# Finding a crystal with the wanted volume per atom among crystals that contain tantalum

The question is which of 15 crystals that contain tantalum has a volume per atom of 15.22 Å³, within 0.20 Å³. I calculated candidates one at a time using LDA in VASP. I had the mean atomic mass for every candidate beforehand. Here it is:

```
candidate           mean atomic mass (u)
TiTaNbC3 (I4mm)                    59.63
LaScTaNbO8 (C2)                    48.81
TaRu (CsCl type)                  141.01
TaNO (P2_1/c)                      70.32
Hf4TaC5 (I4/mmm)                   95.50
Ta2Nb2AsN3 (C2)                    83.08
TaNbW2Mo2 (Amm2)                  138.91
TaV2W3 (Cmmm)                     139.06
Ta2Zn4O9 (P-3c1)                   51.16
TaW14Mo (I-42m)                   178.17
TaV4C5 (I4/mmm)                    44.48
Ta3NbC4 (R-3m)                     85.47
Cs2TaNbO6 (P4/mmm)                 63.57
Ta2Nb5WC2N6 (I4mm)                 69.90
TaSiP (P4/nmm)                     80.00
```

Among crystals that contain tantalum, a higher mean atomic mass has mostly gone with a larger volume per atom in earlier results, so I let that guide which candidate to try.

The first candidate is TiTaNbC3, and its volume per atom comes out as 10.51 Å³. That is too low, so next is a crystal with a higher mean atomic mass: TaRu, with 141.01 u. It gives 15.23 Å³. This crystal is the match, and the search is finished after two runs.